**Finding a crystal with a given ionisation energy among films with (010) faces**

Among 12 films with (010) faces, the one with an ionisation energy of 5.77 eV is to be found, to within 0.10 eV. The candidates are calculated one at a time in Quantum ESPRESSO with PBE.

The table below gives the mean nearest-neighbour distance for each candidate, as obtained in earlier calculations.

| candidate | crystal structure | film | mean nearest-neighbour distance (Å) |
|---|---|---|---|
| Sc2GeTe3Se(010) | Imm2 | 5.9 Å | 2.7184 |
| Sc3InN4(010) | C2/m | 8.1 Å | 2.1518 |
| Ti2N2O(010) | Cc | 7.7 Å | 1.8802 |
| TaVO5(010) | P2_1/m | 7.5 Å | 1.7738 |
| GaInAsP(010) | Pmc2_1 | 21.5 Å | 2.4718 |
| ZrHfO4(010) | P2_1/m | 3.6 Å | 1.9906 |
| GaInN2(010) | Pmc2_1 | 17.7 Å | 2.0082 |
| MgZn2CdO4(010) | Cm | 8.4 Å | 1.9759 |
| TiO2(010) | Pnma | 7.5 Å | 1.8229 |
| SnSiO4(010) | Cmmm | 13.0 Å | 1.8636 |
| Ge2N2O(010) | Cmc2_1 | 8.8 Å | 1.7862 |
| Zn5Te2SeS2(010) | Imm2 | 4.1 Å | 2.3996 |

For films with (010) faces, the mean nearest-neighbour distance and the ionisation energy have mostly moved in opposite directions in earlier results: a larger mean nearest-neighbour distance went with a lower ionisation energy. The next candidate is chosen on this basis.

1. A value of 4.81 eV is obtained for GaInAsP(010), the first candidate.
2. A smaller mean nearest-neighbour distance should bring the value up, so Sc3InN4(010) is chosen, with 2.1518 Å. Its result is 3.79 eV.
3. With Sc3InN4(010), the search has moved away from the target, contrary to the rule of thumb. Mean nearest-neighbour distance is thus only a rough guide, and further candidates are tried. A smaller mean nearest-neighbour distance should bring the value up, so TaVO5(010) is chosen, with 1.7738 Å. Its result is 6.66 eV.
4. The next candidate is chosen with a straight line through the last two results, which meets the target at a mean nearest-neighbour distance of about 1.8910 Å. This is closest to Ti2N2O(010) (1.8802 Å), which gives 6.26 eV.
5. A linear estimate from the last two results gives a mean nearest-neighbour distance of about 2.0105 Å for the target. Among those left, GaInN2(010) is nearest with 2.0082 Å. It gives 5.11 eV.
6. From the last two results, a straight line suggests a mean nearest-neighbour distance of about 1.9347 Å. The candidate closest to this is MgZn2CdO4(010), with 1.9759 Å, and a value of 5.80 eV is found.

This result lies within the tolerance, and the search among the crystals is stopped here after six runs.